Selecting the biaxial strain in the (001) plane for a given mean nearest-neighbour distance in AlGa5P6 (Cm)

The question considered here is which biaxial strain in the (001) plane brings the mean nearest-neighbour distance of AlGa5P6 (Cm) to 2.3255 Å, to within 0.0020 Å. It is answered by calculations in VASP 6.6.1 with PBEsol. Runs were possible at -2, -1, 0, +1 and +2 % only, and the discussion below is confined to these settings.

A first run is made at +1 %, yielding 2.3582 Å. At 0 %, the calculation gives 2.3550 Å. This setting was selected because the preceding value was too high and because stretching a crystal usually moves its atoms apart.

The last step moved the value in the right direction but not far enough. The next calculation is therefore made further on, at −2 %, and gives 2.3259 Å. With this result, the target of 2.3255 Å is met within the tolerance, and the search concludes after three runs.